There are 10 crystals that contain magnesium to choose from, and the one wanted has a minimum direct gap of 2.166 eV, to within 0.080 eV. Its minimum direct gap is found by calculations with PBE in GPAW 26.7.0, done for one candidate after another. The formation energy of each candidate is already known from earlier calculations and is listed in the table below.

| candidate | formation energy (eV/atom) |
|---|---|
| Mg6ZnCdSe8 (C2/m) | −1.026 |
| MgZrO3 (I4/mcm) | −2.771 |
| Mg2ZnS3 (P-3m1) | −1.125 |
| MgZn2TeSe2 (P3m1) | −0.781 |
| MgZnBeTe3 (P3m1) | −0.514 |
| CaMgPI (R3m) | −1.170 |
| MgHg2Te3 (I-4m2) | −0.415 |
| Mg3Se2S (Imm2) | −1.312 |
| Mg5PbSe6 (P3m1) | −1.099 |
| CsRbMg2Br6 (P-6m2) | −1.742 |

Among crystals that contain magnesium, the minimum direct gap has mostly been found to decrease as the formation energy becomes higher in earlier results, so this helped decide which candidate to try next.

For the first candidate, Mg3Se2S, the calculated minimum direct gap is 2.683 eV. This is too high, so the next candidate has a higher formation energy: Mg6ZnCdSe8, with −1.026 eV/atom. It gives 0.630 eV. The last two results give a straight line. The target lies at a formation energy of about −1.240 eV/atom. Of the candidates left, CaMgPI is closest (−1.170 eV/atom). It gives 2.331 eV. A straight line through the two latest results points to a formation energy near −1.156 eV/atom. The remaining candidate closest to this is Mg2ZnS3 (−1.125 eV/atom). The calculation yields 2.124 eV. The result is within the tolerance, which means this crystal is the answer, found after four runs.